For Au5Sn (R32), the volume per atom should be 18.492 Å³, within 0.006 Å³. Which strain along [0001] under uniaxial stress gives this? HSE06 calculations in the unnamed plane-wave code are used to find out. The available settings are -0.75, 0, +0.75 and +1.5 %, and no others.

Start at -0.75 %. The result is 18.378 Å³. The value so far is too low. We know that stretching a crystal usually gives it more volume. So the next setting is +0.75 %. It gives 18.448 Å³. A straight line through the last two runs reaches the target at about +1.69 %. The nearest available setting is +1.5 %. It gives 18.493 Å³. This meets the target 18.492 Å³. No further runs are needed.